For AlCoCu (half-Heusler), we look for the biaxial strain in the (111) plane that gives a maximum atomic spin moment of 0.77 μB, to within 0.01 μB. Each run is a PBE calculation in VASP. Only the settings 0, +0.5, +1 and +1.5 % are open to calculation, and no values in between can be tried.

The first run, at 0 %, gives 0.67 μB. Starting at an end of the range gave a value that was too low. That leaves a single direction to search in, and the next choice is +1 %. It yields 0.72 μB. We moved in the right direction, but too little. The next run, further on at +1.5 %, gives 0.78 μB. This result lies within the tolerance, which completes the search. Interpolation between the runs places exactly 0.77 μB at about +1.417 %.